The aim is to find, among 13 crystals that contain zirconium, one with a formation energy of -0.9645 eV/atom within 0.1000 eV/atom. Candidates are calculated one at a time with PBE in VASP 6.6.1.

The following table lists the mean atomic mass of each candidate, which is already known.

```
candidate           mean atomic mass (u)
ZrSi3O8 (P2/m)                      25.3
Zr2TiSnTe8 (P2/m)                  114.2
ZrHf2Cr2Si3 (Cmcm)                  79.6
ZrGa3 (I4/mmm)                      75.1
ZrTa3Si2Ge2 (Fmmm)                 104.4
ZrVSnC (Pmm2)                       68.2
Zr3GeO8 (C2/m)                      39.5
ZrHfO4 (P2_1/c)                     55.6
ZrRuSi2 (P4/mmm)                    62.1
Zr4FeP (P4/mcc)                     75.3
ZrMoN2 (P6_3/mmc)                   53.8
ZrWPBr (Pmm2)                       96.5
ZrTi2NbB8 (Cmmm)                    30.5
```

Previous calculations on crystals that contain zirconium show a tendency for the formation energy to be higher when the mean atomic mass is higher, and this informs the selection. The first candidate is ZrGa3, whose formation energy comes out as -0.4811 eV/atom. This is too high, so a crystal with a lower mean atomic mass is taken next: ZrRuSi2, whose mean atomic mass is 62.1 u. It gives -0.4035 eV/atom. Against the rule of thumb, ZrRuSi2 lies further from the target. Other factors besides the mean atomic mass evidently play a part, and the search goes on. Since the result is too high, ZrMoN2 is chosen next for its lower mean atomic mass of 53.8 u. The result is -0.9072 eV/atom. This lies within the tolerance of the target, and the crystal is the one looked for. The search ends after three runs.